The change in volume per atom we want: a search through scandium-doped crystals that contain sulfur

I search 8 scandium-doped crystals that contain sulfur for a change in volume per atom of 1.60 %, within 0.10 %. Each candidate gets its own MACE-MPA-0+D3(BJ) calculation in MACE.

Here is the distance to the site's neighbours for each candidate, as known from earlier calculations.

| candidate | crystal structure | defect | mean distance to neighbours (Å) |
|---|---|---|---|
| WMo3S8 | Pmm2 | Sc-doped, cell of 24 atoms | 2.479 |
| WMoSe2S2 | P-6m2 | Sc-doped, cell of 24 atoms | 2.508 |
| Cu2ZnSnS4 | I-4 | Sc-doped, cell of 32 atoms | 2.436 |
| SnS2 | R-3m | Sc-doped, cell of 36 atoms | 2.587 |
| MoS2 | P6_3/mmc | Sc-doped, cell of 24 atoms | 2.482 |
| HfS2 | CdI2 type | Sc-doped, +3% biaxial strain in the (0001) plane, cell of 27 atoms | 2.593 |
| TiSn3Se4S4 | P3m1 | Sc-doped, cell of 48 atoms | 2.629 |
| TiSnS4 | P-3m1 | Sc-doped, cell of 24 atoms | 2.548 |

Among scandium-doped crystals that contain sulfur, a larger distance to the site's neighbours mostly goes with a smaller change in volume per atom, according to earlier results. That guides which candidate I try.

My first calculation is for Sc-doped HfS2 and gives −1.14 %. Too low, so I move to a smaller distance to the site's neighbours. Sc-doped WMo3S8 has 2.479 Å and comes out at 1.64 %. It falls within the tolerance, so this crystal is the one, found after two runs.